**The lattice parameter c of TaSbO5 (I4mm) as a function of pressure, with a search for a target value**

For TaSbO5 (I4mm), I want the pressure that puts the lattice parameter c at 9.106 Å, within 0.030 Å. The runs use PBEsol in VASP. I can give results for 0, 2.5, 5, 7.5 and 10 GPa only, since these are the settings at which runs are possible.

The first run, at 0 GPa, gives 9.261 Å. The value so far is too high. Since pressure usually shortens the lattice parameters, I moved to 5 GPa, which gave 8.974 Å.

From a straight line through the last two points, the target should lie at about 2.7 GPa. The closest setting I can use is 2.5 GPa, and it gives 9.120 Å. This is within the tolerance, so I stopped after three runs.